Tuning the band gap of NaFeO2 (C2/m) through the biaxial strain in the (100) plane

To find the biaxial strain in the (100) plane for which the band gap of NaFeO2 (C2/m) equals 0.344 eV within 0.005 eV, we run a series of PBE calculations in CP2K 2026.2. Runs are only possible at the following settings: -1, -0.5, 0, +0.5 and +1 %.

At +0.5 %, the starting point, the result is 0.331 eV. That falls short of the target, but with one point we cannot say which way to move. A run at 0 % gives 0.302 eV. That moved away from the target, so we turn around and try +1 %, which yields 0.358 eV. Settings +0.5 % and +1 % are neighbours, and the target of 0.344 eV lies between their results. Both are outside the tolerance, so the search ends here without success. Of the two, +0.5 % is closer, at 0.331 eV. Joining the two results with a straight line suggests the target would be reached at about +0.74 %.